Calculations with r2SCAN+rVV10 in VASP 6.6.1 are used to find, among 15 crystals that contain magnesium, one whose band gap is 2.3 eV within 0.1 eV. Candidates are taken one at a time. The geometries were taken from an earlier relaxation with r2SCAN. Each candidate is listed below together with its mean atomic mass, which is already known.

```json
[
  {"candidate": "MgGe2SnN4 (Cm)", "mean atomic mass (u)": 43.0},
  {"candidate": "Mg2ZnCuO4 (P4/mmm)", "mean atomic mass (u)": 30.2},
  {"candidate": "Mg2ZnSnO4 (Cmmm)", "mean atomic mass (u)": 37.1},
  {"candidate": "MgTiO3 (Cm)", "mean atomic mass (u)": 24.0},
  {"candidate": "YMgAg (P-62m)", "mean atomic mass (u)": 73.7},
  {"candidate": "MgGaAu2 (P6_3/mmc)", "mean atomic mass (u)": 122.0},
  {"candidate": "MgGe2SnAs4 (Cm)", "mean atomic mass (u)": 73.5},
  {"candidate": "MgZnO2 (Pmn2_1)", "mean atomic mass (u)": 30.4},
  {"candidate": "MgMn6GeSn5 (P6mm)", "mean atomic mass (u)": 78.5},
  {"candidate": "CaMgO2 (Pmmn)", "mean atomic mass (u)": 24.1},
  {"candidate": "BaMgSi (P4/nmm)", "mean atomic mass (u)": 63.2},
  {"candidate": "Mg2ZnCdO4 (P4/mmm)", "mean atomic mass (u)": 36.3},
  {"candidate": "Mg2ScNbO6 (P4/mmm)", "mean atomic mass (u)": 28.2},
  {"candidate": "Mg2PbTe2Se (Cm)", "mean atomic mass (u)": 98.3},
  {"candidate": "MgNiO2 (R-3m)", "mean atomic mass (u)": 28.7}
]
```

Previous work on crystals that contain magnesium shows that a higher mean atomic mass usually goes with a smaller band gap. Within crystals that contain magnesium, this serves as a guide when choosing which candidate to calculate.

First, Mg2PbTe2Se is calculated, giving a band gap of 1.4 eV.

That falls short, so the next candidate is MgMn6GeSn5, with a lower mean atomic mass of 78.5 u. The calculation gives 0.0 eV.

This goes against the rule of thumb: MgMn6GeSn5 lies further from the target, showing that mean atomic mass is not the whole story. The search goes on. Since the result falls short of the target, MgZnO2 is chosen next for its lower mean atomic mass of 30.4 u. Its value is 2.3 eV.

MgZnO2 meets the target with 2.3 eV.